Among 11 tin interstitials, a crystal with a defect formation energy within 0.050 eV of 1.158 eV is sought. Each candidate is calculated in turn with PBE+D3(BJ), using VASP 6.6.1.

Earlier calculations give the maximum shift of a host atom for every candidate, as shown in the following table.

```json
[
  {"candidate": "TaSnSe4", "crystal structure": "P2/m", "defect": "Sn interstitial, cell of 25 atoms", "max. shift of a host atom (Å)": 0.40},
  {"candidate": "Pt2Sn2SeS7", "crystal structure": "P3m1", "defect": "Sn interstitial, cell of 37 atoms", "max. shift of a host atom (Å)": 0.52},
  {"candidate": "NbSnS4", "crystal structure": "P3m1", "defect": "Sn interstitial, cell of 25 atoms", "max. shift of a host atom (Å)": 0.46},
  {"candidate": "HfSnSe2S2", "crystal structure": "P2/m", "defect": "Sn interstitial, cell of 25 atoms", "max. shift of a host atom (Å)": 0.45},
  {"candidate": "TaSn3Se8", "crystal structure": "P2/m", "defect": "Sn interstitial, cell of 25 atoms", "max. shift of a host atom (Å)": 0.34},
  {"candidate": "PtSnSe4", "crystal structure": "P-3m1", "defect": "Sn interstitial, cell of 25 atoms", "max. shift of a host atom (Å)": 2.05},
  {"candidate": "PtSnSe2S2", "crystal structure": "P3m1", "defect": "Sn interstitial, cell of 25 atoms", "max. shift of a host atom (Å)": 1.79},
  {"candidate": "ZrSn4S10", "crystal structure": "P-3m1", "defect": "Sn interstitial, cell of 46 atoms", "max. shift of a host atom (Å)": 0.54},
  {"candidate": "ZrSnTe4", "crystal structure": "P2/m", "defect": "Sn interstitial, cell of 25 atoms", "max. shift of a host atom (Å)": 0.29},
  {"candidate": "Sn2SeS3", "crystal structure": "P3m1", "defect": "Sn interstitial, cell of 25 atoms", "max. shift of a host atom (Å)": 0.34},
  {"candidate": "TiSnSeS3", "crystal structure": "P3m1", "defect": "Sn interstitial, cell of 25 atoms", "max. shift of a host atom (Å)": 0.42}
]
```

Among tin interstitials, a larger maximum shift of a host atom has mostly gone with a higher defect formation energy in earlier results, and the search uses this as a guide. The search begins with the Sn interstitial in HfSnSe2S2. Its defect formation energy is −0.202 eV. Below the target, the search moves to a larger maximum shift of a host atom and takes the Sn interstitial in PtSnSe4 (2.05 Å). This gives 1.130 eV. With a result inside the tolerance, this is the crystal sought, found after two runs.